Objective: find the share of Sr replaced by Ba at which the mean nearest-neighbour distance of SrZrO3 (Pnma) reaches 2.2059 Å, within 0.0040 Å. Method: SevenNet-l3i5 calculations in SevenNet. The set of permitted settings is 0, 25, 50, 75 and 100 %. Runs outside this set are not possible.

Run 1 at 75 %: 2.2527 Å. The value is too high, and the direction of change is not yet known. A second run at 50 % gives 2.2288 Å. From a straight line through the two latest results, the target falls at roughly 26 %. The closest available setting is 25 %. It yields 2.2166 Å. Drawing a straight line through the last two points puts the target near 3 %. The run at 0 %, the closest available setting, gives 2.2078 Å. The target of 2.2059 Å is met within tolerance, and the search stops here.